Out of 11 crystals that contain lead, which one has a minimum direct gap of 0.69 eV, within 0.09 eV? We calculate minimum direct gap one candidate at a time with r2SCAN in the unnamed code.

From earlier calculations we already know the mean nearest-neighbour distance for every candidate. The table lists them.

\begin{tabular}{lrr}
\hline
candidate & structure & mean nearest-neighbour distance (Å) \\
\hline
SnPb2S3 & P-3m1 & 2.9493 \\
Cd2PbSe2S & I-4m2 & 2.6641 \\
ZrTi2Pb3O9 & Pmm2 & 2.0151 \\
PbSb2O6 & P-31m & 2.0613 \\
Pb6SeS5 & P-6m2 & 2.9163 \\
HgPbS2 & I4/mcm & 2.7490 \\
MgPb2TeSe2 & Immm & 2.9572 \\
SnPb3Te2Se2 & Pm & 2.9973 \\
HfPbSO2 & P4/mmm & 2.3307 \\
Pb3Se2S & C2/m & 3.0335 \\
ZnPbSe2 & Pmn2\_1 & 2.5425 \\
\hline
\end{tabular}

So to pick the next candidate, we lean on what earlier results show for crystals that contain lead: those with a larger mean nearest-neighbour distance mostly have a smaller minimum direct gap.

Our first calculation is for PbSb2O6, and it gives 3.00 eV. Since the result is above the target, we pick Pb3Se2S with its larger mean nearest-neighbour distance of 3.0335 Å. That gives 0.68 eV. This crystal fits, and the search ends after two runs.